## Silicon-doped crystals screened by maximum gap near the Fermi level

PBE calculations in the unnamed plane-wave code, done one candidate at a time, are used to find which of 10 silicon-doped crystals has a maximum gap near the Fermi level within 0.07 eV of 1.65 eV. Earlier calculations provide the distance to the site's neighbours of all candidates, listed here.

| candidate | crystal structure | defect | mean distance to neighbours (Å) |
|---|---|---|---|
| AlInO3 | R3c | Si-doped, cell of 40 atoms | 1.8488 |
| AlGa3O6 | Cm | Si-doped, cell of 30 atoms | 1.6698 |
| Al2Ga2AsP3 | Cm | Si-doped, cell of 32 atoms | 2.4121 |
| Ti4Bi2O11 | C2/m | Si-doped, cell of 34 atoms | 2.2303 |
| AlGaBAs3 | P3m1 | Si-doped, cell of 54 atoms | 2.3777 |
| BN | zinc blende | Si-doped, cell of 54 atoms | 1.7005 |
| AlGa2N3 | R3 | Si-doped, cell of 48 atoms | 1.8039 |
| K2Al2Sb2O7 | P-3m1 | Si-doped, cell of 26 atoms | 1.6690 |
| B2Te5 | I4/m | Si-doped, cell of 28 atoms | 2.5616 |
| AlB2P3 | Cmc2_1 | Si-doped, cell of 72 atoms | 2.3118 |

Among silicon-doped crystals, a larger distance to the site's neighbours has mostly gone with a smaller maximum gap near the Fermi level in earlier results. This guides which candidate to try next.

Si-doped B2Te5 is the first candidate. Its result is 0.66 eV. The value is too low. Si-doped Ti4Bi2O11, whose distance to the site's neighbours is smaller at 2.2303 Å, comes next and gives 1.64 eV. This matches the target of 1.65 eV within the tolerance, so this crystal is the one we were looking for, found after two runs.